The pressure that gives Si (Ia-3) a chosen density

At what pressure does Si (Ia-3) have a density of 2.557 g/cm³, within 0.005 g/cm³? EDIP runs in LAMMPS are used to find out. At 0, 1.5, 3 and 4.5 GPa a run is possible, and at no other setting.

Starting at 0 GPa yields 2.493 g/cm³. The value so far is too low. Since pressure raises the density, the next setting is 1.5 GPa. It gives 2.524 g/cm³. A straight line through the last two runs reaches the target near 3.1 GPa. The nearest available setting is 3 GPa, which gives 2.555 g/cm³. Here the search ends, since the result is within the tolerance.